### The volume per atom of Na2SrGeS4 (I-42m) as a function of strain along [001] under uniaxial stress: locating the target

This part of the work searches over strain along [001] under uniaxial stress for Na2SrGeS4 (I-42m) until its volume per atom matches 24.13 Å³ to within 0.03 Å³, using r2SCAN calculations in VASP 6.6.1. Runs are only possible at -3, -1.5, 0, +1.5 and +3 %.

At +3 %, the starting point, the result is 24.30 Å³. So far the result is too high. Since stretching a crystal usually gives it more volume, we moved to 0 % next, and that gave 24.00 Å³. A linear estimate from the last two runs points to about +1.3 %. The nearest available setting is +1.5 %, and it gives 24.15 Å³. This is close enough to the target of 24.13 Å³, and we stop after three runs.

The table below lists every run described above, in the order in which it was done.

```
strain (%)  volume per atom (Å³)
3                          24.30
0                          24.00
1.5                        24.15
```